Which strain along [1-100] under uniaxial stress brings the volume per atom of ScGaInN3 (P3m1) to 14.261 Å³, give or take 0.006 Å³? Runs with PBE in VASP 6.6.1 settle it. The available runs cover 0, +0.75, +1.5 and +2.25 % and nothing in between.

At 0 %, the first calculation yields 14.172 Å³. It is known that stretching a crystal usually gives it more volume. With the current value too low, the search moves to +0.75 % and obtains 14.215 Å³. A straight line through the last two runs reaches the target at about +1.55 %. The nearest available setting is +1.5 %, which gives 14.258 Å³. This lies close enough to the target to end the search.